A search among films that contain gallium for a target ionisation energy

The question considered here is which of 11 films that contain gallium reaches an ionisation energy of 5.313 eV to within 0.050 eV. Calculations in VASP with PBEsol address it, candidate by candidate. The following table lists the mean nearest-neighbour distance of the candidates, taken from earlier calculations.

| candidate | crystal structure | film | mean nearest-neighbour distance (Å) |
|---|---|---|---|
| GaIn4AsP4(010) | Cm | 6.2 Å | 2.471 |
| Ga4Sb3As(010) | Cm | 10.6 Å | 2.540 |
| Al2GaSb3(010) | Cm | 13.0 Å | 2.649 |
| GaCuSe2(110) | I-42d | 5.9 Å | 2.360 |
| Ga2O3(0001) | R-3c | 13.4 Å | 1.895 |
| Al3GaSb3P(010) | Cm | 8.5 Å | 2.505 |
| GaBi(110) | zinc blende | 4.5 Å | 2.707 |
| Al3GaS6(010) | Cm | 3.6 Å | 2.210 |
| AlGa2InSb4(11-20) | P3m1 | 6.6 Å | 2.667 |
| CaGaN(100) | P4/nmm | 3.5 Å | 1.947 |
| Al5GaSeC3S2(10-10) | – | 10 Å, Ga at the surface | 2.020 |

For films that contain gallium, previous results suggest that the mean nearest-neighbour distance and the ionisation energy tend to move in opposite directions: those with a larger mean nearest-neighbour distance mostly have a lower ionisation energy. This serves as a guide in the present search. As the first candidate, Ga4Sb3As(010) is calculated, yielding an ionisation energy of 4.603 eV. The result is below the target, which points to a crystal with a smaller mean nearest-neighbour distance. For Al3GaS6(010), with a mean nearest-neighbour distance of 2.210 Å, the value obtained is 5.601 eV. Linear estimation from the two latest results indicates a mean nearest-neighbour distance of about 2.305 Å. Of those remaining, GaCuSe2(110) (2.360 Å) is the nearest, and it gives 5.322 eV. With this result, the crystal sought has been found, the target of 5.313 eV having been met after three runs.